At which share of Ni replaced by Ag does the lattice parameter b of NiPd (C2/m) come to 2.6759 Å, within 0.0010 Å? This is determined by calculations with PBEsol in the unnamed code. No settings other than 0, 5.56, 8.33 and 12.5 % can be run.

A first run at 12.5 % gives a value of 2.6835 Å. With 8.33 %, the next run gives 2.6758 Å. This follows from the first run, which used the outermost setting and returned a value that was too high, so only one side of the range was left to search. This agrees with the target within tolerance, which ends the search. Exactly 2.6759 Å would correspond to about 8.38 %, by interpolation between runs.